### TaNbAs2P2 (Cm): mean nearest-neighbour distance against strain along [001] under uniaxial stress

Search over strain along [001] under uniaxial stress for TaNbAs2P2 (Cm). Goal: mean nearest-neighbour distance = 2.5211 Å within 0.0010 Å. Runs: PBEsol, VASP 6.6.1. Runs are available only at 0, +1, +2 and +3 %.

The first calculation, at +3 %, gives 2.5230 Å. Because stretching a crystal usually moves its atoms apart, a value that is too high calls for a step toward +1 %. Run at +1 %: 2.5137 Å.

Since the target falls between +1 % and +3 %, the next run is at +2 %. It gives 2.5182 Å. Search ends without a match. The target, 2.5211 Å, falls between the results for the adjacent settings +2 % and +3 %, and both miss the tolerance. +3 % comes closest with 2.5230 Å. A straight line between them crosses the target near +2.6 %.

Summary of all runs above, oldest first:

| strain (%) | mean nearest-neighbour distance (Å) |
|---|---|
| 3 | 2.5230 |
| 1 | 2.5137 |
| 2 | 2.5182 |